A series of PET-MAD-S 1.6+D3(BJ) calculations with UPET was used to identify the biaxial strain in the (001) plane at which the mean nearest-neighbour distance of AlN (rock salt) comes to 1.950 Å, within 0.003 Å. Calculations are available only at the following settings: -3, -2, -1 and 0 %.

We began at 0 %, which yields 2.010 Å.

Because stretching a crystal usually moves its atoms apart, a value that is too high indicates on which side the target lies. The next run was therefore made at −2 % and yielded 1.970 Å.

A straight line through the last two runs reaches the target at about −3.0 %. The nearest available setting, −3 %, gives 1.950 Å.

This agrees with the target of 1.950 Å within the tolerance, and the search ends after three runs.